This entry tracks a search over biaxial strain in the (11-20) plane for Al2SbAs (R3m). The target is a density of 3.90 g/cm³ within 0.01 g/cm³, and each run uses PBE in VASP 6.6.1. Available settings for the runs: -1, 0, +1 and +2 %, and no others.

First run at 0 %: 3.88 g/cm³.

Because stretching a crystal usually lowers its density, a value that is too low means stepping toward −1 %. Result: 3.93 g/cm³.

Closing this search with no hit. Best result is 3.88 g/cm³ from 0 %. The target, 3.90 g/cm³, falls between the results for the adjacent settings −1 % and 0 %, and a straight line between them would reach it near −0.4 %.